# A target mean nearest-neighbour distance among crystals that contain nitrogen

The question was which of 10 crystals that contain nitrogen reaches a mean nearest-neighbour distance of 2.1014 Å within 0.0200 Å, and we answered it by calculating one candidate at a time with r2SCAN+D3(BJ) in the unnamed code. The candidates and their known mean atomic mass are as follows.

\begin{tabular}{lr}
\hline
candidate & mean atomic mass (u) \\
\hline
Y3AlN4 (Pm) & 44 \\
HfNbCN (R3m) & 74 \\
GaBAsN (P-6m2) & 42 \\
Ge3N4 (P31c) & 39 \\
InAlN2 (P-4m2) & 42 \\
NiH12C12N2Cl4 (P-1) & 12 \\
ZrNbN2 (P4/mmm) & 53 \\
Ti3CN2 (P-3m1) & 31 \\
MoN (P6\_3/mmc) & 55 \\
ScGaN2 (P3m1) & 36 \\
\hline
\end{tabular}

Among crystals that contain nitrogen, a higher mean atomic mass has mostly gone with a larger mean nearest-neighbour distance in earlier results, and this guides which candidate to try. Starting with Ge3N4, we obtain 1.8277 Å. The value is below the target, and the next candidate therefore has a higher mean atomic mass. For ZrNbN2, with 53 u, the result is 2.2400 Å. A linear estimate from the last two results points to a mean atomic mass of about 48 u. Among those left, Y3AlN4 (44 u) is closest, with a result of 2.0823 Å. With this the target of 2.1014 Å is met within the tolerance, and this crystal is the answer.